To find the biaxial strain in the (001) plane at which LaYTe6 (Amm2) has a strain normal to the plane of -0.3 %, within 0.1 %, a series of PBE+D3(BJ) calculations was run in VASP 6.6.1. Only the settings -1, -0.5, +0.5 and +1 % were available for the runs.

Starting from -0.5 %, the first result is 0.3 %.

At this point the result is too high. It is known that a crystal that is stretched in a plane usually gets thinner across it. This points the search toward +0.5 %, where the value is -0.3 %.

This meets the target of -0.3 % within the tolerance, so the search stops after two runs.